## Tuning the band gap of BiSbTe2Se (single layer) by biaxial strain in its plane

The task is to locate the biaxial strain in its plane for which the band gap of BiSbTe2Se (single layer) equals 0.542 eV, with a tolerance of 0.020 eV. All runs use PBE in FLEUR. Because the runs were restricted to 0, +1, +2 and +4 %, intermediate settings are not considered here.

At 0 %, the initial calculation yields 0.730 eV. Because the opening run at the extreme end of the range already produced a value above the target, the search could move in one direction only. At +1 % the result was 0.649 eV. A linear estimate based on the last two results gives about +2.3 %. At +2 %, the nearest available setting, the value is 0.555 eV. The result is close enough to the target value of 0.542 eV, so the search ends after three runs.